At what strain along [010] under uniaxial stress does the density of FeCoNi2B2 (Fmm2) come to 7.875 g/cm³, within 0.007 g/cm³? To answer this, we ran calculations with SevenNet-l3i5 in SevenNet at a sequence of settings. Our runs are restricted to -2.4, -1.2, 0, +1.2 and +2.4 %, which means any answer must come from among these points.

The search opened with a run at 0 %, which gave 7.950 g/cm³.

Since stretching a crystal usually lowers its density, and the value found so far was too high, the search shifted to +1.2 %, where the result was 7.915 g/cm³.

A linear estimate from the latest two points places the target at roughly +2.6 %, and the run at the nearest setting, +2.4 %, returned 7.879 g/cm³.

Since this is within the tolerance, the search was complete.

All of the runs described above appear in the next table, listed in the sequence in which they were made.

```
strain (%)  density (g/cm³)
0                     7.950
1.2                   7.915
2.4                   7.879
```